We seek, among 13 crystals that contain aluminium, a crystal whose effective electron mass equals 0.367 mₑ to within 0.020 mₑ, calculating the effective electron mass of each candidate in turn with CP2K using LDA. As a starting point, the minimum direct gap of every candidate is available from earlier calculations, and these values are given in the following table.

```
candidate	structure	minimum direct gap (eV)
Al4AsP3	P3m1	2.00
AlClO	Pmmn	6.00
Y3AlInN5	R3m	1.32
Al2GaIn2As5	Imm2	0.55
AlGaInN3	P3m1	0.95
AlInS3	P6_3/mmc	1.12
Al2GaInSb4	Cm	0.47
Al2SeS	P6_3mc	2.25
GaAlN2	Pca2_1	3.22
Al4GaSb5	R3m	0.73
Al3AsP2	P3m1	2.41
Sc2AlGa3N6	P2/m	1.49
Al4TeSeS2	Pm	1.63
```

Earlier results for crystals that contain aluminium point to a common trend: where the minimum direct gap is larger, the effective electron mass is mostly larger as well. This relation guided the choice of candidates. Calculated first, Al4GaSb5 has an effective electron mass of 0.079 mₑ. The value lies below the target, which points to a candidate whose minimum direct gap is larger. For GaAlN2, with 3.22 eV, the result is 0.272 mₑ. Since the target is undershot, the next candidate is AlClO, whose minimum direct gap is larger at 6.00 eV, and it returns 0.377 mₑ. This crystal is therefore the one that was sought, and the search ended there.